To find the share of Ti replaced by Hf at which ZrTi3O8 (Pm) has a density of 4.41 g/cm³ within 0.10 g/cm³, runs at several settings are calculated with PBE in CP2K. Calculations are available only at 0, 33.3, 66.7 and 100 %.

The first run, at 0 %, gives 2.80 g/cm³. The search began at the end of the range of settings, where the result came out too low. This leaves settings on one side only. With 33.3 % the calculation gives 3.59 g/cm³. On a straight line through the last two runs, the target falls at roughly 68 %. The next run is therefore at 66.7 %, which gives 4.36 g/cm³. The target is reached within the tolerance, and the search finishes here.